This section seeks the biaxial strain in the (001) plane at which Nb2W2Mo (Cm) attains a volume per atom of 17.299 Å³, to within 0.040 Å³, using PET-OMat-S as implemented in UPET. Calculations are available only at -3, -1.5, 0, +1.5 and +3 %, so the answer can be given only in terms of these settings.

The search begins at -1.5 %, where the calculation yields 16.634 Å³. The present value is too low. Given that stretching a crystal usually gives it more volume, the appropriate step is towards 0 %, and the run at that setting returned 16.819 Å³. The last two runs, joined by a straight line, suggest that the target lies at about +3.9 %. The next run therefore uses +3 %, the nearest setting available, and gives 17.317 Å³. Since this agrees with the target of 17.299 Å³ within the tolerance, no further runs are needed.